For CO2 (rutile), the lattice parameter a is to reach 3.99 Å, within 0.02 Å. The pressure needed for this is found with SevenNet-l3i5+D3(BJ) calculations in SevenNet 0.13.0. The calculations cover only the settings 0, 1, 2 and 4 GPa.

Starting at 0 GPa, the value is 4.27 Å. So far the value is too high. It is known that pressure usually shortens the lattice parameters. The search therefore moves to 1 GPa, which gives 4.09 Å.

A straight line through the last two points crosses the target at about 1.6 GPa. The run at 2 GPa, the nearest setting, gives 4.00 Å. This is within the tolerance. The search ends here.